For GeSb2Te4 (single layer), the strain along a shortest lattice vector under uniaxial stress is varied until the electron affinity reaches 4.260 eV within 0.008 eV. All runs use PBE in GPAW. Runs are available only at the following settings: -1, 0, +1 and +2 %.

The initial run is made at 0 % and gives 4.136 eV. This is too low, and one run does not show which way to go. A second run at +1 % gives 4.199 eV. From the last two runs, a linear estimate places the target at about +2.0 %. At +2 %, the nearest setting available, the result is 4.265 eV. This value is close enough to the target, and the search stops here.

All runs from the steps above are collected in the following table in chronological order.

```
strain (%),electron affinity (eV)
0,4.136
1,4.199
2,4.265
```